Question: which strain along [11-20] under uniaxial stress brings the density of Hf2Se3S (P3m1) to 7.314 g/cm³, within 0.010 g/cm³? We use PET-OMat-S+D3(BJ) calculations in UPET 0.3.1 to find out. You can run the calculation at -1.2, 0, +1.2 and +2.4 %, but at no other setting.

First we calculate at 0 %. This gives 7.342 g/cm³. The value so far is too high. Since stretching a crystal usually lowers its density, we move to +2.4 %. It gives 7.245 g/cm³. From the last two runs, a straight line points to about +0.7 %. We use +1.2 %, the nearest available setting. The result is 7.291 g/cm³. The closest result is 7.291 g/cm³, from +1.2 %. It is still outside the tolerance. The target 7.314 g/cm³ lies between the results for the neighbours 0 % and +1.2 %. A straight line between these results crosses the target at about +0.7 %.